Finding the thickness of a film with (100) faces that gives V2CuO6 (P-1) a chosen surface energy

Calculations with PBEsol, run in the unnamed plane-wave code, can tell us at which thickness of a film with (100) faces the surface energy of V2CuO6 (P-1) comes to 0.45 J/m², within a tolerance of 0.01 J/m². It helps to keep in mind that the calculations cover just 3.5, 6.9, 10.4 and 13.8 Å, and nothing beyond these settings.

A first calculation at 3.5 Å yields 0.29 J/m². The first run already used a setting at one end of the available range, and its result came out too low. That leaves only settings on one side to try, so the next run uses 10.4 Å. It gives 0.42 J/m². Continuing in the same direction, to 13.8 Å, gives 0.45 J/m², since the previous step had not gone far enough. The value now falls within the accepted range around the target, so the search is complete after three runs.